## Finding the pressure that gives GaIn3Te2S2 (F222) a chosen mean nearest-neighbour distance

The question is at which pressure the mean nearest-neighbour distance of GaIn3Te2S2 (F222) reaches 2.77 Å, within 0.01 Å. Calculations with r2SCAN in VASP 6.6.1 answer it. The calculations cover only the settings 0, 1.5, 3, 4.5 and 6 GPa.

At 0 GPa, the first run gives 2.82 Å. The result so far is too high. Since pressure usually brings the atoms closer together, the next setting is 1.5 GPa. It gives 2.79 Å. A straight line through the last two points crosses the target at about 2.5 GPa. The run at 3 GPa, the nearest setting, gives 2.77 Å. That is within the tolerance, so no further run is needed.

The table below lists all runs in the order in which they were made.

| pressure (GPa) | mean nearest-neighbour distance (Å) |
|---|---|
| 0 | 2.82 |
| 1.5 | 2.79 |
| 3 | 2.77 |